# Tuning the c-axis product of resistivity and mean free path of Hf2Au (I4/mmm) by biaxial strain in the (001) plane

This entry tracks a search for the biaxial strain in the (001) plane that brings the c-axis product of resistivity and mean free path of Hf2Au (I4/mmm) to 23.20 ×10⁻¹⁶ Ω m², within 0.10 ×10⁻¹⁶ Ω m², using PBEsol calculations in VASP. Calculations are available only at the following settings: 0, +0.8, +1.6 and +2.4 %.

The search begins at 0 %, which gives 21.07 ×10⁻¹⁶ Ω m². The first run sat at one end of the available settings and its value came out too low. That leaves only the settings on one side, so the next run uses +0.8 %, which gives 21.73 ×10⁻¹⁶ Ω m². From the last two runs, a linear estimate places the target at about +2.58 %. At +2.4 %, the closest available setting, the result is 24.05 ×10⁻¹⁶ Ω m². A straight-line estimate through the last two runs lands at about +1.81 %. Since +1.6 % is the nearest available setting, that was run next, giving 23.21 ×10⁻¹⁶ Ω m². This is within the tolerance of the target, so the search stops here after four runs.